## A crystal with a chosen density from among crystals of two elements

The task is to find one of 13 crystals of two elements whose density is 4.8 g/cm³, within 0.5 g/cm³. The density is obtained from calculations with LDA in GPAW 26.7.0, made for a single candidate at a time. Each candidate's mean atomic mass is known beforehand, as the following table shows.

| candidate | mean atomic mass (u) |
|---|---|
| IrRu (WC type) | 147 |
| Al3Mo4 (P6/mmm) | 66 |
| MnW3 (R-3m) | 152 |
| Al3Pt (P-6m2) | 69 |
| PtSi (Pnma) | 112 |
| Li2Mg (cubic Laves) | 13 |
| Ag2S (antifluorite) | 83 |
| TaMo2 (P4/mmm) | 124 |
| PtMo3 (Cu3Au type) | 121 |
| GaRe3 (Cmcm) | 157 |
| Be3Cu (C2/m) | 23 |
| Pd3Ir (P-6m2) | 128 |
| GaSe (P6_3mc) | 74 |

Earlier results for crystals of two elements show that those with a higher mean atomic mass mostly have a higher density as well, and this guides the choice among the candidates.

The first candidate is Li2Mg, whose density comes out as 1.1 g/cm³. Since the result falls short of the target, we turn to a higher mean atomic mass and take Be3Cu, with 23 u, which gives 4.5 g/cm³. With this value inside the tolerance, the crystal in question has been found.